**Solving for biaxial strain in the (010) plane: the mean nearest-neighbour distance of GaInSbAs (Pmm2)**

The task: find the biaxial strain in the (010) plane at which GaInSbAs (Pmm2) has a mean nearest-neighbour distance of 2.573 Å, to within 0.002 Å. We compute with LDA in CP2K. Only -1.5, -0.75, 0, +0.75 and +1.5 % are available as settings for the runs.

A first run at 0 % returns 2.563 Å. The current result is too low. We use the fact that stretching a crystal usually moves its atoms apart and choose +1.5 % as the next setting. This run gives 2.582 Å. A linear estimate puts the target at about +0.79 %. The closest available setting is +0.75 %, which yields 2.572 Å. The result meets the target 2.573 Å within the tolerance, and we stop here after three runs.

Below, the runs appear in the order in which we perform them.

<table>
<tr><th>strain (%)</th><th>mean nearest-neighbour distance (Å)</th></tr>
<tr><td>0</td><td>2.563</td></tr>
<tr><td>1.5</td><td>2.582</td></tr>
<tr><td>0.75</td><td>2.572</td></tr>
</table>